Target: a density of 8.20 g/cm³ within 0.50 g/cm³. Candidates: 12 crystals of three elements. Calculations: PET-OMat-S, UPET, one at a time.

The table gives the known mean atomic mass of each candidate.

```
candidate	structure	mean atomic mass (u)
HfGeO4	I4_1/a	52.5
Cd4SnTe5	R-3m	120.6
GeSnN2	R3m	54.8
RbKBa6	P-6m2	118.6
TaNbW2	P4mm	160.4
ZnNiW6	Pm-3	153.4
CoNiPt2	Pmmm	126.9
Nb5VN3	Cm	61.9
MgCuP	P6_3/mmc	39.6
Ti3GeO8	Pmmm	28.7
ZrHfN2	P4mm	74.4
HfSnO4	R-3m	60.2
```

Earlier results for crystals of three elements show that those with a higher mean atomic mass mostly have a higher density. This guides the choice among the candidates.

First candidate: ZrHfN2, with a density of 10.39 g/cm³.

Too high. Next candidate, lower in mean atomic mass: GeSnN2 (54.8 u), with 5.07 g/cm³.

The last two results, joined by a straight line, place the target near a mean atomic mass of 66.3 u. Nb5VN3, with 61.9 u, comes nearest and gives 7.73 g/cm³.

This meets the target of 8.20 g/cm³, so the search ends with this crystal.